Calculations with G0W0@PBEsol in VASP 6.6.1 are used to find at which biaxial strain in the (001) plane the band gap of Mg2SeS (P-4m2) comes to 4.080 eV, within 0.020 eV. Before these calculations, all structures had been relaxed with PBE. The available settings are 0, +1.2, +2.4 and +3.6 %. No other settings can be run.

At 0 %, the first run gives 4.192 eV. The search started at an end of the range. That result is too high. The remaining settings all lie on one side. We run +2.4 % next and obtain 4.127 eV. Drawing a straight line through the last two results gives about +4.1 %. At +3.6 %, the nearest setting, the result is 4.044 eV. +2.4 % and +3.6 % are neighbours, and the target of 4.080 eV falls between their results. Neither is within the tolerance. No setting meets the target. The nearest result is 4.044 eV, from +3.6 %. Linear interpolation puts the target at about +3.1 %.